This brief records a search for the biaxial strain in the (100) plane that brings the volume per atom of ZrTiO4 (P2_1/m) to 11.354 Å³, to within 0.030 Å³, using SevenNet-l3i5 as implemented in SevenNet. Calculations are available only at the following settings: -1.5, -0.75, 0, +0.75 and +1.5 %.

At +1.5 %, the initial calculation yields 11.620 Å³. At this stage the result is too high. It is known that stretching a crystal usually gives it more volume. The search therefore moves to 0 %, where the value is 11.363 Å³. The value is sufficiently close to the target of 11.354 Å³, and the search is complete after two runs.